Which of 14 crystals of two elements has a mean nearest-neighbour distance of 2.499 Å, to within 0.050 Å? To answer this, candidates are calculated one after another with HSE06 in the unnamed code. The following table gives the known mean atomic mass for every candidate.

| candidate | structure | mean atomic mass (u) |
|---|---|---|
| Al4C3 | R-3m | 21 |
| TaPt | P4/nmm | 188 |
| BaS | rock salt | 85 |
| SnTe | rock salt | 123 |
| Pd3Pt | Cu3Au type | 129 |
| AlAu | P4/nmm | 112 |
| GeO2 | rutile | 35 |
| MgS | NiAs type | 28 |
| AlP | NiAs type | 29 |
| SiSn3 | I-42d | 96 |
| HfN | NiAs type | 96 |
| ZnO | P6_3mc | 41 |
| SrF2 | fluorite | 42 |
| CrN | rock salt | 33 |

Earlier results for crystals of two elements show that those with a higher mean atomic mass mostly have a larger mean nearest-neighbour distance. This guides the choice of candidates.

1. Starting with CrN, one obtains a mean nearest-neighbour distance of 2.090 Å.
2. Since the result is too low, the search moves to a higher mean atomic mass. The candidate BaS, whose mean atomic mass is 85 u, gives 3.204 Å.
3. A linear estimate from the last two results places the target near a mean atomic mass of 52 u. The nearest remaining candidate is SrF2, with 42 u, which yields 2.516 Å.

This crystal therefore meets the target of 2.499 Å, and the search concludes after three runs.